# Screening crystals of four elements for a prescribed electron–phonon coupling constant

Calculations with PBEsol in the unnamed code are used to search 12 crystals of four elements for one with an electron–phonon coupling constant of 0.451, within 0.020. Only one candidate is calculated at a time.

Earlier calculations provide the Drude plasma energy for every candidate, as given in the following table.

```
candidate          Drude plasma energy (eV)
Al3NiIrRu (P3m1)                        4.6
NbMo2CN2 (P-6m2)                        4.2
Ni2Pt2SiGe (P4mm)                       3.5
Al3NiPtRu (P4mm)                        5.2
TiVMoC2 (R3m)                           4.2
Al3NiPtRh (P4mm)                        5.4
TiTaAlRh (P4mm)                         3.6
ZrHfCO (P4/mmm)                         6.9
Ta2NbCN2 (Amm2)                         3.7
Al3NiPtIr (P4mm)                        5.3
TaNbMoC2 (R3m)                          5.6
GaAgPtRu (F-43m)                        4.9
```

The selection is guided by earlier results for crystals of four elements, in which a higher Drude plasma energy mostly accompanies a larger electron–phonon coupling constant.

The first candidate chosen is Ni2Pt2SiGe. Its electron–phonon coupling constant is calculated as 0.110.

As the result is too low, Al3NiPtRu is taken next, its Drude plasma energy of 5.2 eV being higher. The calculation gives 0.310.

Since the result falls short of the target, the next candidate should have a higher Drude plasma energy. Al3NiPtRh is chosen (5.4 eV), and 0.449 is obtained.

Since the target of 0.451 is met within the tolerance, this crystal is taken as the answer.